We search for the biaxial strain in the (001) plane that sets the density of Ga2O3 (C2/m) to 6.048 g/cm³ within 0.010 g/cm³. Each run uses PBEsol in VASP. Calculations are available only at -3, -2, -1 and 0 %.

The initial setting is 0 %. It yields 5.885 g/cm³. The current result is too low. It is known that stretching a crystal usually lowers its density. This points to -1 %, which yields 5.964 g/cm³. A straight line through the last two runs reaches the target near -2.1 %. The nearest available setting is -2 %. It gives 6.042 g/cm³. With this result inside the tolerance, the search stops.